We search 8 crystals of the CsCl type for one with a Debye temperature of 405 K to within 10 K, running vdW-DF-cx calculations in SIESTA one candidate at a time. The candidates and their mean atomic mass, which is known in advance, are as follows.

\begin{tabular}{lr}
\hline
candidate & mean atomic mass (u) \\
\hline
VFe & 53 \\
LuAu & 186 \\
AlCo & 43 \\
MnCo & 57 \\
TaNb & 137 \\
VMn & 53 \\
FeRh & 79 \\
VRu & 76 \\
\hline
\end{tabular}

Earlier results give us a hint for crystals of the CsCl type. Those whose mean atomic mass is higher mostly have a Debye temperature that is lower, so we pick candidates with that in mind. The search begins with VFe, which gives 440 K. With the result above the target, the next choice is VRu, which has a higher mean atomic mass of 76 u. Its result is 405 K. That meets the target of 405 K, and this crystal is the one we were after.